The task is to find the biaxial strain in the (001) plane that brings the maximum atomic spin moment of FeNiSeS (Pmm2) to 1.890 μB within 0.010 μB. I use rev-vdW-DF2 in VASP for each run. Runs are only possible at -2, -1, 0, +1 and +2 %.

A first run at -2 % yields 1.844 μB.

Starting from the extreme setting gave a value that is too low, so I move inward to -1 %. The result is 1.886 μB. That is close enough to the target of 1.890 μB, and I stop.